**Picking one of the crystals of space group R-3c by its elastic constant C11**

We search 9 crystals of space group R-3c for an elastic constant C11 of 95 GPa, allowing 7 GPa either way. One candidate at a time, the elastic constant C11 is calculated with PET-MAD-S 1.6 in UPET 0.3.1.

The table below gives the mean nearest-neighbour distance for each candidate, taken from earlier calculations.

\begin{tabular}{lr}
\hline
candidate & mean nearest-neighbour distance (Å) \\
\hline
Sr3Mo2O9 & 2.042 \\
Al2O3 & 1.857 \\
ScBSe3 & 2.106 \\
Al2Se3 & 2.527 \\
ScBS3 & 1.975 \\
Al2Te3 & 2.782 \\
SeO3 & 1.807 \\
InWAs3 & 2.543 \\
TeO3 & 1.932 \\
\hline
\end{tabular}

For crystals of space group R-3c, earlier results point to an opposite trend: a larger mean nearest-neighbour distance mostly means a lower elastic constant C11. That trend guides our choice. Starting with ScBSe3, we find an elastic constant C11 of 125 GPa. That is too high, so next we take a crystal with a larger mean nearest-neighbour distance: Al2Se3, whose mean nearest-neighbour distance is 2.527 Å. It gives 146 GPa. With Al2Se3 we ended up further from the target, contrary to the rule of thumb. Clearly mean nearest-neighbour distance does not decide everything, and we continue. We are too high, which points to a crystal with a larger mean nearest-neighbour distance. With 2.782 Å, Al2Te3 fits, and it gives 96 GPa. That makes this crystal the one we wanted, and the search is done.